My aim was to find the pressure for which the density of Al2Au (antifluorite) comes to 8.12 g/cm³ with an accuracy of 0.03 g/cm³. I did this with r2SCAN in the unnamed plane-wave code. The settings available to me were 0, 2.5, 5, 7.5 and 10 GPa, and no others.

I began with a run at 0 GPa, which gave 7.68 g/cm³. The value so far was too low. Since pressure raises the density, I moved to 5 GPa, which gave 7.98 g/cm³.

The straight line through the two most recent points meets the target at about 7.3 GPa, so I chose 7.5 GPa as the nearest possible setting. This gave 8.12 g/cm³. The result is within the tolerance, which ended the search after three runs.